**A target density among crystals of three elements**

The aim is a crystal with a density of 2.30 g/cm³, within 0.20 g/cm³, chosen from 12 crystals of three elements. Candidates are calculated one by one with MS2 in GPAW. The following table gives the mean atomic mass of the candidates, which is known beforehand.

```
candidate     structure  mean atomic mass (u)
MgZnSe2          P4/mmm                 61.91
ScAlN2            P-4m2                 24.99
Al2PN               R3m                 24.74
KClO3               R3m                 24.51
Ga2SbAs           P-4m2                 84.03
LiAgS      half-Heusler                 48.96
AlSiP              P3m1                 28.68
TiNiSn     half-Heusler                 75.09
Li2GaIr           F-43m                 68.96
CdSiAs2           I-42d                 72.58
Zr3Al3C5       P6_3/mmc                 37.70
TiPdGe     half-Heusler                 75.64
```

I rely on a pattern seen earlier for crystals of three elements: those with a higher mean atomic mass mostly show a higher density.

For Al2PN, the first candidate, I find 2.73 g/cm³. That is too high, so I turn to a crystal with a lower mean atomic mass: KClO3, at 24.51 u. It gives 2.43 g/cm³. This is close enough to the target of 2.30 g/cm³, so I stop here with this crystal after two runs.